The lattice parameter c of NiIr11 (P-6m2) depends on the pressure. Using r2SCAN in the unnamed plane-wave code, we search for the setting that brings it to 26.119 Å, within 0.007 Å. The setup permits calculations at 0, 2, 4 and 6 GPa, and no other values can be chosen.

A first calculation is made at 0 GPa. The result is 26.258 Å. The value obtained so far is too high. Since pressure usually shortens the lattice parameters, the next run uses 2 GPa, which gives 26.211 Å. According to a straight line through the last two points, the target lies at roughly 5.9 GPa. At 6 GPa, the nearest available setting, the value is 26.119 Å. With this value the target of 26.119 Å is met within the tolerance, and the search is finished.

For reference, the following table summarises every run in the sequence in which it was performed.

\begin{tabular}{lr}
\hline
pressure (GPa) & c (Å) \\
\hline
0 & 26.258 \\
2 & 26.211 \\
6 & 26.119 \\
\hline
\end{tabular}